Among 11 crystals of space group I-42d, one with a Young's modulus of 61.65 GPa is sought. The tolerance is 4.00 GPa. Candidates are calculated one after the other with MACE-MPA-0 in MACE.

For each candidate, the mean nearest-neighbour distance is known from previous calculations. The table collects these values.

```
candidate  mean nearest-neighbour distance (Å)
LiCuH2                                   1.738
MgGeAs2                                  2.517
Al2TeC                                   2.182
MgSnAs2                                  2.641
CdZnS2                                   2.416
NaGaSe2                                  2.560
ZrHf3O8                                  2.075
ZnCl2                                    2.306
MgSiAs2                                  2.448
B2TeC                                    1.872
GeS2                                     2.253
```

The candidates are crystals of space group I-42d. For such crystals of space group I-42d, earlier results link a larger mean nearest-neighbour distance with a lower Young's modulus in most cases. The choice relies on this link.

The opening candidate is B2TeC, with a result of 265.58 GPa. The result is above the target. So a crystal with a larger mean nearest-neighbour distance comes next: MgSnAs2, at 2.641 Å. It yields 44.12 GPa. Linear estimate: the target lies at a mean nearest-neighbour distance of about 2.580 Å. Among those left, NaGaSe2 is closest, with 2.560 Å. It gives 22.55 GPa. The value for NaGaSe2 lies further off than before. Other things besides the mean nearest-neighbour distance matter. The search proceeds. As the value is below the target, CdZnS2 is chosen next for its smaller mean nearest-neighbour distance of 2.416 Å. It yields 61.86 GPa. This crystal is the one sought. The search ends.